Here is how I looked for the pressure that brings the change in volume per atom of Ga3AlN4 (Pm) to -3.279 %, within 0.400 %. All runs used PBEsol in VASP. Only 5, 10, 15 and 20 GPa are available as settings for these runs.

First I tried 5 GPa and got -2.428 %. After the first result came back too high at an end of the range, the search could only go one way. 10 GPa was next in line and returned -4.591 %. Neither of the adjacent settings 5 GPa and 10 GPa gets within the tolerance, although -3.279 % lies between what they give. The best of them is 5 GPa, with -2.428 %. By linear interpolation the target would be reached at about 7.0 GPa, which is not one of the available settings.